Our question is which of 12 crystals that contain yttrium has a mean nearest-neighbour distance equal to 2.298 Å, within a tolerance of 0.030 Å. We answer it by calculating one candidate at a time, with PBEsol in Quantum ESPRESSO. For every candidate the mean atomic mass is already known, as listed in the following table.

\begin{tabular}{lrr}
\hline
candidate & structure & mean atomic mass (u) \\
\hline
YFe2 & P6\_3/mmc & 66.9 \\
Y2AsPSe8 & I-4m2 & 76.3 \\
YScO3 & P2\_1/m & 36.4 \\
YInMoGeS8 & I-4m2 & 52.4 \\
LaYSc2O6 & Fm-3m & 41.4 \\
YNiSb & half-Heusler & 89.8 \\
Y2ScAlN4 & C2/m & 38.2 \\
YTi2AuO6 & Pmn2\_1 & 47.8 \\
YF3 & ReO3 type & 36.5 \\
YIn5N6 & P2/m & 62.3 \\
YNi2Si2 & I4/mmm & 52.5 \\
YAsO4 & I4\_1/amd & 38.0 \\
\hline
\end{tabular}

Earlier results for crystals that contain yttrium show that those with a higher mean atomic mass mostly have a larger mean nearest-neighbour distance. We use this trend to guide our choice. A first calculation is made for LaYSc2O6. The result is 2.164 Å. The result lies below the target. We therefore turn to YInMoGeS8, which has a higher mean atomic mass of 52.4 u, and obtain 2.292 Å. Since the value lies within the tolerance, this is the crystal we set out to find. In total the search required two runs.